The question is which of 14 films with (100) faces reaches a minimum direct gap of 1.05 eV, to within 0.20 eV. Each candidate is calculated in turn using r2SCAN in VASP.

The table below lists the mean nearest-neighbour distance of every candidate, taken from earlier calculations.

| candidate | crystal structure | film | mean nearest-neighbour distance (Å) |
|---|---|---|---|
| HfSiO4(100) | P-42_1m | 4.5 Å | 1.68 |
| AlInTl2Se4(100) | I-42m | 4.0 Å | 2.68 |
| InCd2CuS4(100) | I-42m | 14.1 Å | 2.39 |
| SnPbTeSe(100) | P4/nmm | 6.6 Å | 2.81 |
| Cd2SeS(100) | Pmn2_1 | 8.6 Å | 2.53 |
| CsAuO(100) | Cmcm | 11.6 Å | 2.31 |
| ZrHfS4(100) | I-4m2 | 5.1 Å | 2.41 |
| Cd5Se2S3(100) | I-4m2 | 4.2 Å | 2.50 |
| AlGa4Sb5(100) | Imm2 | 6.5 Å | 2.65 |
| KMgBi(100) | P4/nmm | 9.7 Å | 3.11 |
| GaAlAs2(100) | Pmn2_1 | 4.0 Å | 2.39 |
| HfTiO4(100) | Pmma | 5.8 Å | 1.91 |
| SrBrF(100) | P4/nmm | 8.3 Å | 2.66 |
| BPS4(100) | I-4 | 5.3 Å | 1.93 |

For films with (100) faces, earlier results show that a larger mean nearest-neighbour distance mostly goes with a smaller minimum direct gap, and the choice of candidates followed this trend.

For the first candidate, HfTiO4(100), the result is 3.00 eV. Because this is too high, we move to a larger mean nearest-neighbour distance and calculate InCd2CuS4(100), whose mean nearest-neighbour distance is 2.39 Å. This gives 1.17 eV. The search stopped here, since this crystal gives the required value within the tolerance.